### Identifying a crystal of specified formation energy among crystals of space group F-43m

The task is to identify which of 10 crystals of space group F-43m has a formation energy of -0.8304 eV/atom, within 0.0800 eV/atom. The formation energy is calculated with MACE-MPA-0 in MACE, one candidate at a time. As a basis for the selection, the table lists the previously known mean atomic mass of each candidate.

```
candidate	mean atomic mass (u)
CuAuPtSn	143.6
YTaZnRe	130.4
KIO4	38.3
MgAg4Sn	95.7
NaCaNbBiO6	46.1
TiAlCuRh	60.3
SrZrTiSnO6	44.1
HfZn4SnO8	49.1
NaIO4	35.6
MnFePdSi	61.3
```

For crystals of space group F-43m, earlier results indicate that the formation energy is mostly higher where the mean atomic mass is higher. This trend is used to choose the next candidate.

1. The first calculation, for MgAg4Sn, gives -0.0355 eV/atom.
2. Since the result is too high, the search moves to a lower mean atomic mass. The candidate MnFePdSi, whose mean atomic mass is 61.3 u, gives -0.2561 eV/atom.
3. As the result exceeds the target, the next candidate should have a lower mean atomic mass. KIO4, at 38.3 u, is chosen and yields -0.7884 eV/atom.

This crystal therefore meets the target of -0.8304 eV/atom, and the search concludes after three runs.